The aim here is a density of 3.546 g/cm³ for TiSiC2 (Cm), to within 0.006 g/cm³, by adjusting the pressure. Each trial is a calculation with PBE in the unnamed code. It helps to keep in mind that the calculations cover just 0, 2, 4 and 6 GPa, and nothing beyond these settings.

The search opens at 6 GPa, with a result of 3.619 g/cm³. It is known that pressure raises the density. Because the result obtained so far is too high, the next run uses 2 GPa, and it yields 3.546 g/cm³. This is close enough to the target of 3.546 g/cm³, so the search stops after two runs.